# Screening of crystals that contain phosphorus for a chosen band gap

Goal: a band gap of 0.42 eV (tolerance 0.08 eV) among 10 crystals that contain phosphorus. Method: mBJ in VASP 6.6.1, one candidate per run. All structures used here had first been relaxed with PBEsol.

I list the candidates with their mean atomic mass, which was available before the search.

| candidate | structure | mean atomic mass (u) |
|---|---|---|
| AlGaSbP | P3m1 | 62 |
| In4SbAs2P | P-42m | 95 |
| Li2NbPO6 | R3 | 23 |
| B2SbP | R3m | 44 |
| AlBSbP | R3m | 48 |
| Ca12AsP3N4 | Pm | 35 |
| GaAlP2 | R3m | 40 |
| Al3GaAs3P | Pm | 51 |
| Al3In3Sb3As2P | Cm | 81 |
| Ga4SbAs2P | P-42m | 73 |

For crystals that contain phosphorus, earlier results show that a higher mean atomic mass mostly goes with a smaller band gap, and I choose the next candidate on that basis. Starting candidate: Al3In3Sb3As2P, result 0.62 eV. Since the value exceeds the target, I took In4SbAs2P, whose mean atomic mass is higher at 95 u. The result was 0.46 eV. This crystal is the one I was looking for.